### Matching a set ionisation energy within a group of films with (100) faces

Which of 10 films with (100) faces has an ionisation energy of 7.246 eV, within 0.100 eV? The ionisation energy is calculated for one candidate at a time, with LDA in GPAW 26.7.0. All structures were first relaxed with PBE. The values were then calculated on these structures. Earlier calculations provide the band gap of all candidates. They are collected in the table below.

| candidate | crystal structure | film | band gap (eV) |
|---|---|---|---|
| Si3Pb2C5(100) | C2 | 15.0 Å | 0.9 |
| GaIn2AsP2(100) | Imm2 | 6.2 Å | 0.6 |
| Ga2InAsP2(100) | – | 8 Å, As at the surface | 1.2 |
| BeO(100) | P4_2/mnm | 11.6 Å | 6.6 |
| TaIrSi2(100) | Pmn2_1 | 4.1 Å | 0.2 |
| Na2MgZnSb2(100) | – | 9 Å, Mg at the surface | 0.3 |
| SrCdGeTe4(100) | – | 13 Å, Te at the surface | 0.5 |
| Sr3Cd3Ge3Te8Se4(100) | – | 13 Å, Se at the surface | 0.7 |
| SiSn(100) | Pmm2 | 10.7 Å, H-capped | 0.8 |
| SnO2(100) | – | 7 Å, O at the surface | 1.5 |

The search was guided by earlier results for films with (100) faces. In these, the ionisation energy is mostly higher where the band gap is larger.

SnO2(100) is calculated first. Its ionisation energy comes out as 8.322 eV. This lies above the target. A smaller band gap is needed. TaIrSi2(100) has 0.2 eV and gives 5.035 eV. A linear estimate from the last two results gives a band gap of about 1.1 eV. The closest remaining crystal is Ga2InAsP2(100), at 1.2 eV. Its result is 5.269 eV. Of the values computed in three runs, the one for SnO2(100) (8.322 eV) came closest. By those results and the search rule, the wanted crystal should have a band gap between 1.2 eV and 1.5 eV. No untried candidate falls there, so the search ends without a result.